We want the biaxial strain in the (001) plane at which the volume per atom of Mg5Cd2O7 (I4/mmm) comes to 10.64 Å³, give or take 0.04 Å³. Calculations with PET-MAD-S 1.6 in UPET should tell us. We can run the calculations at -3, -1.5, 0, +1.5 and +3 % and at no other settings.

Our first run is at +3 %. It comes out at 11.05 Å³. So far the result is too high. We know that stretching a crystal usually gives it more volume, so that points to +1.5 % as the next setting. It gives 10.85 Å³. From the last two runs, a linear estimate lands at about -0.1 %. The closest setting we can use is 0 %. Result: 10.65 Å³. That is inside the tolerance, so the search stops here after three runs.